**Search for a target minimum direct gap among crystals that contain carbon**

Question: which of the 13 crystals that contain carbon has a minimum direct gap of 2.4 eV, within 0.2 eV? I calculate the minimum direct gap with PBE in CP2K, one candidate at a time.

I collect the mean nearest-neighbour distance of each candidate from earlier calculations in the table below.

| candidate | mean nearest-neighbour distance (Å) |
|---|---|
| Al2TeC (R3m) | 2.15 |
| CaCN2 (R-3m) | 1.55 |
| CO2 (C222_1) | 1.40 |
| CO2 (P6_222) | 1.40 |
| Ga2CS (R3m) | 2.09 |
| Si5C2 (Imma) | 1.88 |
| Si4GeC (P-1) | 2.01 |
| Si4PbC5 (I-4m2) | 1.95 |
| Si3Pb2C5 (R3m) | 1.97 |
| SnC3O8 (C2) | 1.43 |
| Si3Ge3SnC (Cm) | 2.20 |
| KSrCO3F (P-6m2) | 1.86 |
| MgGeC2N4 (C2/m) | 1.51 |

Earlier results for crystals that contain carbon show that those with a larger mean nearest-neighbour distance mostly have a smaller minimum direct gap. I use this to choose the next candidate.

First candidate: MgGeC2N4. Its minimum direct gap comes out as 1.6 eV.

The result is too low. Next is CO2 (P6_222), with a mean nearest-neighbour distance of 1.40 Å, which is smaller. It gives 6.1 eV.

Too high, so next a crystal with a larger mean nearest-neighbour distance: SnC3O8, at 1.43 Å. It gives 2.4 eV.

This crystal meets the target of 2.4 eV, and the search is over.